The question was at which strain along [1-100] under uniaxial stress the volume per atom of MoAsF (R3m) reaches 15.46 Å³, to within 0.01 Å³. I've tried to answer it with LDA calculations in CP2K. We can run at 0, +0.75, +1.5 and +2.25 %, but not at anything in between or beyond those.

I started at 0 %, which gave 15.33 Å³.

So far the value had come out too low. As stretching a crystal usually gives it more volume, the sensible next step was +0.75 %, and that run gave 15.38 Å³.

A linear estimate from the last two points puts the target at roughly +1.95 %, so the next run was at +2.25 %, the closest available setting, giving 15.46 Å³.

That falls within the tolerance, so no further runs were needed.